Calculations with r2SCAN in the unnamed plane-wave code were used to establish the biaxial strain in the (100) plane at which Pb3O4 (Pbam) attained a density of 9.647 g/cm³, with a tolerance of 0.020 g/cm³. The grid of settings comprised -1.5, -0.75, 0, +0.75 and +1.5 % only.

The first run, at 0 %, gave 9.544 g/cm³. Because stretching a crystal usually lowers its density, and the result up to that point was too low, −1.5 % was chosen next. It gave 9.759 g/cm³. A straight line through the last two runs reached the target at about −0.72 %. The nearest available setting was −0.75 %, which gave 9.651 g/cm³. This lay close enough to the target of 9.647 g/cm³, and the search stopped after three runs.

In the order of execution, the runs described in this section were as follows.

```
strain (%)  density (g/cm³)
0                     9.544
−1.5                  9.759
−0.75                 9.651
```